We look for the biaxial strain in the (001) plane that brings the minimum direct gap of Mg2SiSnN4 (I-4) to 2.320 eV (tolerance 0.005 eV), using PBEsol in GPAW 26.7.0. Runs are possible only at 0, +1, +2 and +3 %.

Starting at +1 %, the calculation returns 2.416 eV. That is too high. One run does not show which way to go, so a second run follows at 0 %. It gives 2.421 eV. The value moved away from the target. We turn around and try +3 %, which gives 2.317 eV. That is within the tolerance. The search ends after three runs.